**Finding the biaxial strain in the (0001) plane that gives Cd2AsBr (P3m1) its target volume per atom**

The question for Cd2AsBr (P3m1) is at which biaxial strain in the (0001) plane its volume per atom reaches 30.381 Å³, within 0.040 Å³. We answer it with PBEsol calculations in VASP. The settings available for runs are -0.5, 0, +0.5 and +1 %, and only those.

At 0 %, the first result is 30.484 Å³. So far the result is too high. We know that stretching a crystal usually gives it more volume, so that points to -0.5 % as the next setting. It gives 30.308 Å³. No setting hits the target. The target of 30.381 Å³ falls between the results for -0.5 % and 0 %, but neither lands within the tolerance. The closest is -0.5 %, at 30.308 Å³. A straight line between the two puts the target at roughly -0.29 %.